The task: find the biaxial strain in the (0001) plane at which HfTi2V2N5 (R3m) has a density of states near the Fermi level of 0.563 states/eV per atom, within 0.005 states/eV per atom. We use PBE in VASP for each run. Pick from -1.6, -0.8, 0, +0.8 and +1.6 %. Those are the only settings we can run.

The first run, at 0 %, gives 0.594 states/eV per atom.

That is too high. One run does not tell us which way to go, so we try a second setting, +0.8 %. It gives 0.625 states/eV per atom.

Using a straight line through the last two runs, we expect the target near -0.80 %. The closest setting is -0.8 %, and it gives 0.565 states/eV per atom.

This is close enough to the target of 0.563 states/eV per atom, and we stop after three runs.